## Locating a wanted band gap among crystals that contain magnesium

The aim is to identify, among 11 crystals that contain magnesium, one with a band gap of 2.12 eV within 0.09 eV, and to this end the candidates are calculated one at a time with PBE in VASP. Earlier calculations have already provided the mean nearest-neighbour distance for every candidate, and these values are collected below.

```
candidate          mean nearest-neighbour distance (Å)
SrMg2As2 (P-3m1)                                  2.80
Mg4TeSeS2 (Pm)                                    2.52
Mg3B2S6 (Pnnm)                                    2.03
MgZn3S4 (Cm)                                      2.37
MgAuP (P-62m)                                     2.60
Mg3ZnO4 (P4/mmm)                                  2.12
Mg3CdS4 (Pm-3m)                                   2.66
KNaMg2As2 (P4mm)                                  2.92
MgZnPb6Se8 (P2/m)                                 2.98
MgAl2 (Cmmm)                                      2.92
Y2MgS4 (P-6m2)                                    2.53
```

Earlier results for crystals that contain magnesium show that those with a larger mean nearest-neighbour distance mostly have a smaller band gap, and this trend guides the choice of candidates.

1. The search begins with SrMg2As2, whose band gap comes out as 1.34 eV.
2. The result is too low, so a candidate with a smaller mean nearest-neighbour distance is needed, and Mg4TeSeS2, at 2.52 Å, gives 1.94 eV.
3. From a straight line through the last two results, the target should correspond to a mean nearest-neighbour distance of roughly 2.44 Å, and the nearest remaining candidate, MgZn3S4 with 2.37 Å, gives 2.26 eV.

Across the three runs carried out, no crystal met the requirement. The guiding rule and the values already obtained indicate that the desired mean nearest-neighbour distance should lie between 2.37 Å and 2.52 Å, and because none of the untried candidates falls inside these bounds, the search was brought to an end. The nearest value was found for MgZn3S4, namely 2.26 eV.